# Setting the lattice parameter b of ZnCd3Se4 (Pmm2) through the share of Se replaced by S

The task was to find, by calculation with PET-OMat-S+D3(BJ) in UPET 0.3.1, the share of Se replaced by S at which ZnCd3Se4 (Pmm2) has a lattice parameter b of 8.459 Å within 0.020 Å. I should say that runs are possible at 0, 25, 50, 75 and 100 % and at nothing in between.

The first setting tried was 25 %, and it gave 8.398 Å. That is too low, and from one run alone it isn't clear which way to go, so the second run was at 0 %. It gave 8.502 Å. Neither 0 % nor 25 % gives a result within the tolerance, although they are neighbouring settings and 8.459 Å lies between their results. Of the two, 0 % comes closest, at 8.502 Å. Drawing a straight line between the two results puts the target at about 10 %.